Screening crystals that contain zinc by formation energy

We searched 11 crystals that contain zinc for a formation energy of −0.6093 eV/atom within 0.0200 eV/atom, running r2SCAN in the unnamed plane-wave code on one candidate at a time.

The table below lists the mean nearest-neighbour distance of each candidate from earlier calculations.

| candidate | structure | mean nearest-neighbour distance (Å) |
|---|---|---|
| K2ZnCdSb2 | P-6m2 | 3.05 |
| Zn2Cd2SeS3 | R3m | 2.43 |
| Zn2InAgSe4 | Cm | 2.48 |
| Zn3CdS4 | P-43m | 2.37 |
| Zn5Hg2Te6Se | Imm2 | 2.62 |
| KLaZnH6 | P3m1 | 1.97 |
| Zn5Te4Se | R3m | 2.59 |
| CaZn2 | P6/mmm | 2.77 |
| Mg4Zn3O7 | R-3m | 2.11 |
| CdZnS2 | P-4m2 | 2.40 |
| ThLaZn4 | Pmmm | 2.81 |

In earlier results for crystals that contain zinc, the formation energy was mostly higher when the mean nearest-neighbour distance was larger. The candidates were chosen with this in mind. The formation energy of Zn2Cd2SeS3, the first candidate, was −0.8507 eV/atom. The value fell short of the target, so we moved to a larger mean nearest-neighbour distance and took Zn5Te4Se (2.59 Å), which gave −0.6031 eV/atom. With this result the crystal was identified, and the search was complete.